Calculations with PBE0@PBE in GPAW determine the biaxial strain in the (0001) plane at which the minimum direct gap of Na3Sb (P6_3/mmc) comes to 1.637 eV, within 0.008 eV. Before these calculations, all structures had been relaxed with r2SCAN. The available settings are limited to -2, -1, 0, +1 and +2 %.

A first calculation at 0 % yields 1.600 eV.
With the result too low and only one run so far, a second is made at +2 %: 1.521 eV.
By a straight line through the two latest values, the target lies at about −0.9 %. At −1 %, the nearest setting, the result is 1.638 eV.
The target of 1.637 eV is met within the tolerance, and the search is complete.

The runs described above are collected below in chronological order.

```
strain (%)	minimum direct gap (eV)
0	1.600
2	1.521
-1	1.638
```